For NbSi2C3 (P3m1), the biaxial strain in the (11-20) plane is sought that gives a volume per atom of 11.145 Å³, with a tolerance of 0.040 Å³. All runs use r2SCAN in VASP. The available settings are limited to -3.6, -2.4, -1.2 and 0 %, and each run uses one of these.

The first run is made at 0 % and gives 11.655 Å³.

At this stage the result is too high, and stretching a crystal usually gives it more volume. Setting -1.2 % is therefore run next. It gives 11.448 Å³.

Estimate (straight line through the last two runs): about -3.0 %. Next run at -2.4 %, nearest available. Result: 11.256 Å³.

Drawing a straight line through the two latest results puts the target near -3.1 %, so the next run is at -3.6 %. It gives 11.079 Å³.

The target of 11.145 Å³ falls between the results for -3.6 % and -2.4 %, which are neighbouring settings, and no available setting lies between them. Both results miss the tolerance. The better of the two is -3.6 %, with 11.079 Å³, and a straight-line estimate puts the target at about -3.2 %.